Steering MoS2 (P6_3/mmc) towards a target volume per atom through the biaxial strain in the (0001) plane

At what biaxial strain in the (0001) plane does the volume per atom of MoS2 (P6_3/mmc) reach 17.838 Å³, to within 0.040 Å³? Calculations with PBE+D3(BJ) in GPAW answer the question. The choice is limited, as the calculations can be carried out only at -1, 0, +1 and +2 %.

The opening run is made at 0 % and returns 17.258 Å³. Because stretching a crystal usually gives it more volume, a value that is too low points towards +1 %. Running that setting yields 17.551 Å³. On a straight line through the last two points, the target falls at about +2.0 %. The closest setting we can use is +2 %, and it yields 17.840 Å³. The result is within the tolerance, so the search finishes after three runs.